The minimum direct gap of crystals that contain sulfur: a screening study

r2SCAN calculations in VASP, done one candidate at a time, are used to find which of 9 crystals that contain sulfur has a minimum direct gap within 0.1 eV of 4.1 eV. Before these calculations, all structures were relaxed with a different method, PBEsol. Each candidate is listed with its mean atomic mass, which is known beforehand.

| candidate | structure | mean atomic mass (u) |
|---|---|---|
| CdSO4 | Cmcm | 34.7 |
| ZrHfS4 | P2_1/m | 66.3 |
| K2SnAs2S6 | P-3 | 49.0 |
| Zn5Cd3S8 | P3m1 | 57.5 |
| Na4SnS4 | P-42_1c | 37.7 |
| MgPbSeS | R3m | 85.6 |
| Sn2SeS | Pmn2_1 | 87.1 |
| Sr3SO2 | P-3m1 | 54.5 |
| LaTaS2O2 | R-3m | 69.3 |

The choice is guided by earlier results for crystals that contain sulfur, in which a higher mean atomic mass mostly goes with a smaller minimum direct gap. The search begins with MgPbSeS, for which the minimum direct gap is 1.6 eV. Because the last result is too low, the next choice is Na4SnS4, a crystal with a lower mean atomic mass (37.7 u). It gives 2.7 eV. The result is too low. Going to a lower mean atomic mass leads us to CdSO4 (mean atomic mass 34.7 u), with a result of 4.1 eV. That is within the tolerance, so the search ends with this crystal.